# Screening crystals of space group Imm2 by minimum direct gap

Among 11 crystals of space group Imm2, I looked for one with a minimum direct gap of 1.224 eV to within 0.060 eV, running rSCAN in VASP on one candidate after the other. These runs start from structures that had already been relaxed with r2SCAN. Every candidate has a known mean atomic mass, shown in the following table.

```
candidate,mean atomic mass (u)
K4HfCS6,44.94
YScBN3,31.12
Si4GeC5,24.50
Al3Ga2Sb5,82.92
TiSi4C5,22.03
Al3Sb2As,66.56
Ga2BAs2P,55.18
Si4SnC5,29.11
In3SbP2,88.03
Li2GeSe3,53.90
GaB2N3,22.23
```

Among crystals of space group Imm2, a higher mean atomic mass has mostly gone with a smaller minimum direct gap in earlier results, so the next candidate is chosen accordingly.

First up is Si4GeC5. Its minimum direct gap comes out at 1.737 eV. To bring the value down, the next candidate has a higher mean atomic mass: K4HfCS6 (44.94 u). The result is 2.367 eV. The value for K4HfCS6 went away from the target despite its mean atomic mass, so that property alone does not settle it. The search goes on from here. To bring the value down, the next candidate has a higher mean atomic mass: Al3Ga2Sb5 (82.92 u). The result is 1.190 eV. With this result inside the tolerance, the search is complete after three runs.